Which of 10 crystals of four elements has a formation energy within 0.10 eV/atom of -1.76 eV/atom? Candidates are calculated one by one with PBEsol in SIESTA 5.4.2.

For each candidate, the mean atomic mass is available in advance:

| candidate | structure | mean atomic mass (u) |
|---|---|---|
| MgSc4CdO8 | F-43m | 31.75 |
| Na2Ni3P2Cl2 | C2/c | 39.43 |
| BaSrHf2O6 | P4/mmm | 67.79 |
| Ti2NbCN2 | Amm2 | 38.11 |
| Sr2TaAlO6 | R-3 | 47.92 |
| Mg2CdCoO4 | Pm | 35.49 |
| Ge4Sn2Pb3C | R3m | 116.16 |
| TaAlPb2O6 | P4/mmm | 71.83 |
| Al4In4Sb5As3 | Pmm2 | 87.55 |
| Pd3Pt2Si3Ge2 | P3m1 | 93.89 |

Among crystals of four elements, a higher mean atomic mass has mostly gone with a higher formation energy in earlier results. The choice of candidates follows this trend.

The first calculation, for Na2Ni3P2Cl2, yields a formation energy of -0.61 eV/atom. Since the value is above the target, a crystal with a lower mean atomic mass is chosen next. This is MgSc4CdO8 (31.75 u), which gives -3.24 eV/atom. On a linear estimate, the target corresponds to a mean atomic mass of about 36.07 u. Among the candidates not yet tried, Mg2CdCoO4 is closest with 35.49 u. Its result is -1.73 eV/atom. The result matches the target of -1.76 eV/atom within the tolerance, so this crystal is the one sought.